## Which biaxial strain in the (0001) plane brings Al3CoCu3 (R3m) to the target volume per atom?

Here we search for the biaxial strain in the (0001) plane at which the volume per atom of Al3CoCu3 (R3m) equals 13.14 Å³ to within 0.03 Å³, using MACE-MPA-0 in MACE. We can only run the calculation at -1.2, 0, +1.2 and +2.4 %.

At 0 %, the first run gives 12.94 Å³. So far the result is too low. We know that stretching a crystal usually gives it more volume, and that points the search toward +2.4 %. The run with +2.4 % gave 13.38 Å³. From a straight line through the two latest points, the target should lie near +1.1 %. At +1.2 %, the nearest available setting, we get 13.16 Å³. With that, the result is within the tolerance and the search is done.